For BeTe (zinc blende), the aim is a Young's modulus of 132.5 GPa, within 2.0 GPa, and the quantity to be varied is the share of Te replaced by Se. The calculations were carried out at the PBEsol level in VASP. Calculations are, however, available only at 0, 25, 50, 75 and 100 %, so the answer must be drawn from these settings alone.

The first run, at 50 %, gives 112.8 GPa. To learn how the value responds, a second calculation is carried out at 100 %, the first having come out too low. It yields 131.3 GPa. The target of 132.5 GPa is thereby met to within the tolerance, and the search stops here.